Which of 8 crystals that contain niobium has a density of states near the Fermi level of 0.234 states/eV per atom, within 0.010 states/eV per atom? The density of states near the Fermi level is calculated with PBE in SIESTA 5.4.2, one candidate at a time. All calculations start from structures relaxed with LDA.

For all candidates, the mean atomic mass is known in advance:

| candidate | structure | mean atomic mass (u) |
|---|---|---|
| Sr2HfNbO6 | P4/mmm | 54 |
| NbVCo6 | P4/mmm | 62 |
| ZrNbSiGe | Pmm2 | 71 |
| Sr2ZrNbO6 | P4/mmm | 46 |
| Sr2TiNbO6 | P4/mmm | 41 |
| NbMo5 | Cmmm | 95 |
| NbWB2 | Amm2 | 75 |
| HfTaNb2N4 | Pmm2 | 75 |

For crystals that contain niobium, earlier results indicate that the density of states near the Fermi level is mostly higher where the mean atomic mass is higher. The choice of candidates follows this. Starting with ZrNbSiGe, the result is 0.476 states/eV per atom. This lies above the target. With its lower mean atomic mass of 46 u, Sr2ZrNbO6 is calculated next and gives 0.229 states/eV per atom. This crystal satisfies the tolerance and is the one looked for, and the search concludes after two runs.